I look for an effective electron mass of 1.049 mₑ, within 0.030 mₑ, among 12 crystals of four elements. The calculations are done with r2SCAN in GPAW, one crystal at a time. Earlier calculations give me the band gap for each candidate, as follows.

```
candidate,band gap (eV)
AlIn4As4P (Cm),0.62
Mg2ZrSnO6 (Fm-3m),1.72
Lu2TaNbO8 (I-4m2),4.79
Al5In3As4P4 (P1),1.76
MgCdSi2P4 (I-4),1.73
LuYAl2O6 (P2_1/c),3.60
NaAl2AgSe4 (I-4),2.26
CaMgNCl (I-4m2),1.98
Zr2HfSiO8 (C222),3.93
Sr2TaInO6 (Fm-3m),4.90
NaMg2AlSe4 (I-42m),3.21
MgZn3Se2S2 (Cmm2),2.40
```

Earlier results for crystals of four elements show that those with a larger band gap mostly have a larger effective electron mass. I use this to guide my choice.

I start with CaMgNCl, whose effective electron mass comes out at 0.264 mₑ. Since the value lies below the target, I choose a crystal with a larger band gap. This is Zr2HfSiO8 (3.93 eV), which gives 0.949 mₑ. The result is too low. The next candidate should have a larger band gap, so I take Lu2TaNbO8, with 4.79 eV, and obtain 1.052 mₑ. This is near enough to 1.049 mₑ, and I take this crystal as the one sought.